We look for the strain along [100] under uniaxial stress at which the density of SiGe2Pb (Pmm2) reaches 5.952 g/cm³ within 0.006 g/cm³, and answer this with PET-OMAD-S calculations in UPET. Only the settings 0, +1.5, +3 and +4.5 % are open to calculation.

We start at +1.5 % and obtain 6.031 g/cm³. So far the result is too high, and stretching a crystal usually lowers its density. The search therefore continues with +3 % and obtains 5.991 g/cm³. The last two runs, joined by a straight line, point to about +4.5 %. At +4.5 %, the nearest available setting, the result is 5.955 g/cm³. With this value inside the tolerance, no further run is needed.

For reference, the table below collects every run from the preceding paragraphs in chronological order.

```
strain (%)	density (g/cm³)
1.5	6.031
3	5.991
4.5	5.955
```